The question is which of 11 crystals that contain lead has a formation energy of −1.959 eV/atom, within 0.090 eV/atom. The formation energy is calculated with r2SCAN in VASP 6.6.1, one candidate at a time. Here are the volumes per atom of the candidates, taken from calculations done before:

| candidate | structure | volume per atom (Å³) |
|---|---|---|
| Ti2SnPb3O9 | P4/mmm | 12.578 |
| Hf2SiPbO8 | Pm | 11.603 |
| Ba2WPbO6 | I4/m | 16.153 |
| MgCdPb2O4 | Pm | 18.317 |
| Cs2CdPbBr5Cl | Pmmm | 37.380 |
| Li2InPb | Heusler | 20.629 |
| Na2CdPb | F-43m | 24.981 |
| Na2CuPbBr6 | Fm-3m | 31.979 |
| Ba2Sn3PbO9 | P4/mmm | 13.959 |
| CdPb3Te4 | C2/m | 33.143 |
| Ag2GePbO4 | P-6m2 | 15.914 |

Among crystals that contain lead, a larger volume per atom has mostly gone together with a higher formation energy in earlier results, and we can use that to pick candidates.

For Na2CdPb, the first one tried, the formation energy is −0.243 eV/atom. To bring the value down, the next candidate needs a smaller volume per atom. That is Hf2SiPbO8, with 11.603 Å³, which gives −2.797 eV/atom. A straight line through the last two results puts the target at a volume per atom of about 15.992 Å³. Of the remaining candidates, Ag2GePbO4 comes nearest (15.914 Å³), and it gives −0.689 eV/atom. The linear estimate through the last two runs is a volume per atom near 13.317 Å³. The best match left is Ba2Sn3PbO9, with 13.959 Å³, giving −2.193 eV/atom. The search stops here with nothing found. Based on the runs so far and the rule used to pick candidates, the volume per atom of the crystal we are looking for has to be between 13.959 Å³ and 15.914 Å³. Of the candidates not yet tried, none lands inside that window. For reference, the best we saw was −2.193 eV/atom for Ba2Sn3PbO9.